The task is to find the biaxial strain in the (10-10) plane that brings the minimum direct gap of Mg3Cd3Te5Se (P3m1) to 0.515 eV, within 0.010 eV. Each run is a calculation with PBEsol in VASP. Calculations are available only at the following settings: 0, +1.2, +2.4 and +3.6 %.

At 0 %, the starting point, the value is 0.706 eV.

The value from the first run is too high. That run used the outermost setting, so nothing lies further in that direction. We therefore turn to +1.2 %, and obtain 0.611 eV.

A straight line through the two latest results suggests about +2.4 %. Since +2.4 % is the nearest setting, we run there. It gives 0.518 eV.

That value falls within the tolerance, and the search stops here.